This record follows a search through 11 crystals that contain strontium for an effective hole mass of 1.053 mₑ, within 0.100 mₑ. Each candidate is calculated in turn with GLLB-SC, using GPAW. All crystal structures were first relaxed with PBE, and the calculations were then done on those structures.

The table below lists the minimum direct gap of each candidate, taken from earlier calculations.

```
candidate,minimum direct gap (eV)
BaSr3F8 (Pm-3m),12.31
BaSrMg4P4 (P-3m1),2.99
BaSrMg4Sb4 (P-3m1),2.53
Sr3CdF8 (Pm-3m),8.93
Na2SrSnO4 (P-6m2),2.46
BaSrMg4As4 (P-3m1),2.80
BaSrMg4Bi4 (P-3m1),1.32
Ba3SrO4 (Pm-3m),4.89
Sr3SiSe (P3m1),1.79
Sr2IBrCl2 (R3m),7.68
SrPbPI (Pmm2),1.86
```

The choice is guided by what earlier results show for crystals that contain strontium: where the minimum direct gap is larger, the effective hole mass is mostly larger as well.

The first candidate is Sr3CdF8, whose effective hole mass comes out at 3.751 mₑ. Since the result exceeds the target, the next choice is BaSrMg4Bi4, whose minimum direct gap of 1.32 eV is smaller. It yields 0.160 mₑ. The last two results, joined by a straight line, suggest a minimum direct gap of about 3.21 eV. Among those left, BaSrMg4P4 (2.99 eV) is closest. The result is 0.425 mₑ. From a linear estimate based on the last two results, the target should lie at a minimum direct gap of roughly 6.95 eV. We take Sr2IBrCl2, whose minimum direct gap of 7.68 eV is nearest, and get 1.784 mₑ. A straight line through the two latest results meets the target at a minimum direct gap of about 5.16 eV, so the next candidate is Ba3SrO4, at 4.89 eV. It yields 1.066 mₑ. This crystal meets the target of 1.053 mₑ, and the search stops after five runs.